### Locating a desired Young's modulus among crystals of space group P2_1/c that contain oxygen

The aim was to identify which of 11 crystals of space group P2_1/c that contain oxygen had a Young's modulus of 193 GPa within 6 GPa. Candidates were calculated one after the other with MACE-MPA-0 in MACE.

Earlier calculations had provided the volume per atom for every candidate, as summarised in the following table.

\begin{tabular}{lr}
\hline
candidate & volume per atom (Å³) \\
\hline
Sr2ZrHfO6 & 14.1 \\
TaMoO4 & 11.4 \\
IrWO4 & 11.6 \\
CaCdC2O6 & 12.7 \\
La2MgZrO6 & 13.6 \\
Cd2SiGeO6 & 10.1 \\
SrSc2ZrO6 & 15.2 \\
HfVO4 & 11.6 \\
TaRuO4 & 10.6 \\
CaLa2SnO6 & 14.6 \\
MgSc2ZrO6 & 11.4 \\
\hline
\end{tabular}

Among crystals of space group P2_1/c that contain oxygen, a larger volume per atom had mostly gone with a lower Young's modulus in earlier results, and this was used to select the next candidate.

The calculation for Cd2SiGeO6, the first candidate, yielded 265 GPa. Since the value exceeded the target, the next candidate was chosen with a larger volume per atom. The calculation for IrWO4 (11.6 Å³) yielded 193 GPa. This crystal was therefore identified as the one sought, and the search ended after two runs.